The question is at which share of Hf replaced by Sn the mean nearest-neighbour distance of HfSeS (single layer) reaches 2.630 Å, within 0.002 Å. Calculations with PET-OMat-S in UPET answer it. Runs are available only at 0, 25, 50, 75 and 100 %.

At 50 %, the first run gives 2.624 Å. This is below the target. A second run at 0 % is needed to see the trend. It gives 2.595 Å. The last change took the value further from the target. The next setting is 75 %. There the value is 2.634 Å. No setting meets the target of 2.630 Å. The two neighbouring settings 50 % and 75 % give results on either side of it. Both miss the tolerance. The best available setting is 75 %, which gives 2.634 Å. Linear interpolation puts the target near 65 %.